**Finding the biaxial strain in the (001) plane that gives a target density for WMo2 (Fmmm)**

For WMo2 (Fmmm), I searched for the biaxial strain in the (001) plane that gives a density of 12.96 g/cm³ within 0.02 g/cm³, using EAM in LAMMPS. There are no runs outside -1.5, -0.75, 0, +0.75 and +1.5 %, so intermediate settings cannot be checked.

I began at 0 % and got 13.20 g/cm³. Current result: too high. Stretching a crystal usually lowers its density, so the correction points one way, and +0.75 % is the next run. It gives 13.08 g/cm³.

From a linear estimate the target lies at about +1.50 %, so next is +1.5 %, the closest available. It gives 12.97 g/cm³. This meets the target within the tolerance. Total: three runs.